# Selection by net spin moment per atom among crystals with the Heusler structure

Among 9 crystals with the Heusler structure, a crystal with a net spin moment per atom of 0.996 μB is sought, within a tolerance of 0.030 μB. Each candidate is calculated in turn, with PBEsol in CP2K. The table below lists the density of states near the Fermi level of the candidates, taken from previous calculations.

```
candidate  DOS within 0.2 eV of the Fermi level (states/eV per atom)
AlFe2Mo                                                          0.9
CrAlFe2                                                          0.9
TiCo2Sn                                                          0.3
MnNi2Sb                                                          0.6
MnCo2Si                                                          0.3
MnNi2Si                                                          0.7
AlFe2W                                                           0.8
MnPd2Ge                                                          0.5
TiAl2Ni                                                          1.1
```

Among crystals with the Heusler structure, a higher density of states near the Fermi level has in earlier results mostly gone with a smaller net spin moment per atom, and the selection is made accordingly. For MnCo2Si, the first candidate, the calculation gave 1.250 μB. The value lies above the target. The next calculation was for MnPd2Ge, which has a higher density of states near the Fermi level (0.5 states/eV per atom), and the result was 1.028 μB. As the value is too high, the search moved to a higher density of states near the Fermi level, choosing MnNi2Sb (0.6 states/eV per atom). The calculation gave 0.983 μB. This identifies the crystal in question, and no further candidates were examined.